TaNbTe8 (P422): finding the share of Te replaced by Se that gives the wanted lattice parameter c

This report tracks a search: we vary the share of Te replaced by Se for TaNbTe8 (P422) until its lattice parameter c reaches 6.47 Å within 0.03 Å, calculating with PBEsol in Quantum ESPRESSO. We restrict the search to 0, 37.5, 50, 87.5 and 100 %, since the setup allows runs at these settings only.

The first run, at 37.5 %, gives 6.63 Å.

This is too high, and one run does not show which way to go, so we make a second run at 87.5 %. It gives 6.41 Å.

The next run, at 50 %, lies between 37.5 % and 87.5 %, whose results enclose the target. It gives 6.57 Å.

The results for the neighbouring settings 50 % and 87.5 % straddle 6.47 Å, and neither is close enough. The search settles on 87.5 %, the closer of the two, with 6.41 Å. A linear fit between them reaches the target at about 73 %.

The next table summarizes all runs described above, in the order in which we carried them out.

| share replaced (%) | c (Å) |
|---|---|
| 37.5 | 6.63 |
| 87.5 | 6.41 |
| 50 | 6.57 |